Among 10 crystals of space group P3m1, a crystal with a volume per atom of 10.9 Å³ is sought, with a tolerance of 0.6 Å³. Each candidate is calculated in turn, using PBEsol in VASP. For all candidates, the mean atomic mass is known in advance. It is listed in the following table.

```
candidate  mean atomic mass (u)
AlGa2Sb2P                  73.5
Co5Ni4Pd                   63.6
B4AsN3                     20.0
Sc2AlBN4                   23.0
ZnCd5SeS5                  72.2
FeNiMo                     70.2
Ge2Pb                     117.5
AlCoCu2                    53.3
MgZn7O8                    38.1
HfWC                      124.8
```

The choice of candidates rests on earlier results for crystals of space group P3m1. In these, the volume per atom is mostly larger where the mean atomic mass is higher.

1. The first candidate is Ge2Pb. Its volume per atom comes out as 27.8 Å³.
2. The result is above the target. The next candidate, MgZn7O8, has a lower mean atomic mass of 38.1 u and gives 11.9 Å³.
3. A straight line through the last two results puts the target at a mean atomic mass of about 33.1 u. Of the crystals left, Sc2AlBN4 comes nearest (23.0 u) and gives 11.2 Å³.

The target was 10.9 Å³, and this result lies within the tolerance. This crystal is therefore the one that was sought.